We search 11 crystals of space group P-62m that contain carbon for a lattice parameter a of 6.1825 Å, allowing 0.0500 Å either way. One candidate at a time, the lattice parameter a is calculated with PET-OMat-S in UPET. Here is the mean atomic mass of each candidate, known before the search begins.

```
candidate   mean atomic mass (u)
Ti12Si4BC                   39.4
Ta4Nb2C3N3                  82.3
Cs3NbAl2C3                  64.6
Ni6Si2C                     46.7
ZrRuC                       68.1
Ta3Nb2WC6                   82.0
TaNbWC3                     82.3
TaC                         96.5
Ta3NbW2C6                   89.6
Ta2CN                       97.0
Ta2NbC3                     81.8
```

For crystals of space group P-62m that contain carbon, earlier results point to an opposite trend: a higher mean atomic mass mostly means a smaller lattice parameter a. That trend guides our choice.

The first candidate is Ta4Nb2C3N3, and its lattice parameter a comes out at 5.2026 Å. That is too low, so next we take a crystal with a lower mean atomic mass: Ni6Si2C, whose mean atomic mass is 46.7 u. It gives 6.1552 Å. With that, this crystal meets the target of 6.1825 Å, and no further candidates need checking.